Calculations with MACE-MPA-0 in MACE 0.3.16 were made one candidate at a time to find which of 11 crystals that contain bismuth had a Debye temperature of 360 K, with a tolerance of 9 K. The mean atomic mass of each candidate was already known and is listed in the following table.

```
candidate         structure  mean atomic mass (u)
RuBiO3                  R3c                 71.61
K2Ca2BiAs              P4mm                 73.71
InBiSbAs                R3m                130.12
AlIn2Bi3               P3m1                147.26
Zn4Bi3Sb              P-6m2                126.28
LaRuBi2O6                R3                 75.39
Li4TaV2BiO12             R3                 35.58
CaLaBi2O6             Fm-3m                 69.29
Ga12BiSb4AsP6            Cm                 74.73
RbBiO2                 R-3m                 81.61
TiCoBi         half-Heusler                105.26
```

Earlier results for crystals that contain bismuth had shown that those with a higher mean atomic mass mostly had a lower Debye temperature, and this guided the choice. Starting with RuBiO3, the calculation gave 284 K. Since the result was too low, the search moved to Li4TaV2BiO12, a crystal with a lower mean atomic mass of 35.58 u. Its value was 446 K. The result exceeded the target, and a candidate with a higher mean atomic mass was chosen, CaLaBi2O6 at 69.29 u. This gave 292 K. The search concluded after three runs without identifying the crystal. The interval from 35.58 u to 69.29 u was where its mean atomic mass should have fallen, as judged from the results and the rule that had directed the search. None of the untried candidates had a value in that range. The closest value recorded was 292 K, belonging to CaLaBi2O6.